Looking for the right volume per atom among crystals of space group P3m1 that contain antimony

The question is which of 11 crystals of space group P3m1 that contain antimony reaches a volume per atom of 24.6 Å³, give or take 0.6 Å³. Each candidate gets its own LAK calculation in VASP. The table below gives the mean atomic mass for all candidates, known in advance.

| candidate | mean atomic mass (u) |
|---|---|
| GaBSbP | 58 |
| GaInSb2 | 107 |
| Ga3SbAsP | 73 |
| AlGa5Sb6 | 92 |
| AlBSbP | 48 |
| Al3SbPN | 41 |
| Al2GaB3Sb6 | 74 |
| CdSiSbN | 69 |
| InAuSb2 | 139 |
| Al3SbN2 | 38 |
| Al3Sb2As | 67 |

Earlier results for crystals of space group P3m1 that contain antimony show that those with a higher mean atomic mass mostly have a larger volume per atom. We can use that to guide the choice. First up is AlGa5Sb6: 30.8 Å³. Since the result is above the target, we pick GaBSbP with its lower mean atomic mass of 58 u. That gives 20.0 Å³. A linear estimate from the last two runs points to a mean atomic mass of around 72 u. So next is Ga3SbAsP, at 73 u, and the result is 25.1 Å³. This crystal fits, and the search ends after three runs.